At which shear strain between [1-100] and [11-20] does the mean nearest-neighbour distance of Mo2SeS3 (P-3m1) come to 2.4244 Å, within 0.0007 Å? I tried to answer this with MACE-MPA-0+D3(BJ) calculations in MACE 0.3.16. Only the following settings could be computed: 0, +1.5, +3 and +4.5 %.

The first calculation, at +4.5 %, comes out at 2.4152 Å.
Because I had started at an extreme setting and fallen short, there was only one direction left to go. I moved to +3 % and obtained 2.4198 Å.
The linear estimate from the last two runs is about +1.5 %. The nearest setting I can use is +1.5 %, which gives 2.4245 Å.
This falls within the tolerance, and I stopped there.